Using G0W0@PBE in VASP, we go through 11 crystals that contain oxygen one by one, looking for a band gap of 4.2 eV within 0.2 eV. All calculations start from structures relaxed with PBE. The table below lists the mean atomic mass of each candidate, which is already known.

| candidate | mean atomic mass (u) |
|---|---|
| NaZr2BiO6 (P4mm) | 51 |
| NaAlO2 (R-3m) | 20 |
| Sr2TiSnO6 (I4/m) | 44 |
| Li2TaNbO6 (Fm-3m) | 38 |
| ZrTiO4 (I4_1/a) | 34 |
| Zr3TiO8 (P-43m) | 37 |
| LaGaO3 (R-3c) | 51 |
| TaAgO3 (cubic perovskite) | 67 |
| ZrHfSi2O8 (I-4m2) | 38 |
| Y2SeO2 (P-3m1) | 58 |
| Sr2HfTiO6 (Fm-3m) | 50 |

Among crystals that contain oxygen, a higher mean atomic mass has mostly gone with a smaller band gap in earlier results. We use that to guide the choice.

To start, we calculate NaAlO2 and get 7.3 eV. The result is too high, so the next mean atomic mass should be higher. Sr2HfTiO6 has 50 u. It gives 4.1 eV. This is the crystal we were looking for, so the search stops here.